We sought to identify which of 14 crystals of four elements has a density of 7.291 g/cm³, to within 0.300 g/cm³, by calculating the density of one candidate at a time with PET-OMat-S in UPET 0.3.1.

The candidates and their known mean atomic masses are listed in the table below.

```
candidate    structure  mean atomic mass (u)
TiTaW2Mo4         R-3m                 122.5
Pb4TeSe2S          R3m                 143.3
Ti2AlCo4Ag        Cmmm                  58.3
LaSmCrGa6        F-43m                  84.4
HfTiGe2O8         Immm                  41.6
VMoSi2Ge2         Aem2                  58.1
ZrNbGe2O6         Pmm2                  42.5
Cd3Hg3TeS5        P3m1                 102.2
YNbSN2           P-6m2                  48.4
Li2NbVSe6         P4/m                  63.2
MnFe2Ni5Pt4       P4mm                 103.4
GaInAg2Te4        Ama2                 113.8
Ba2Mn2Sb2O    P6_3/mmc                  92.0
Ti2CoIrSb2       P-4m2                  98.4
```

The selection relied on a trend seen in earlier results for crystals of four elements, in which a higher mean atomic mass usually accompanies a higher density. VMoSi2Ge2 was calculated first, with a density of 6.804 g/cm³. To raise the value, a candidate with a higher mean atomic mass was selected. Ti2AlCo4Ag, with 58.3 u, gave 7.485 g/cm³. This crystal thus satisfies the target of 7.291 g/cm³ and concludes the search.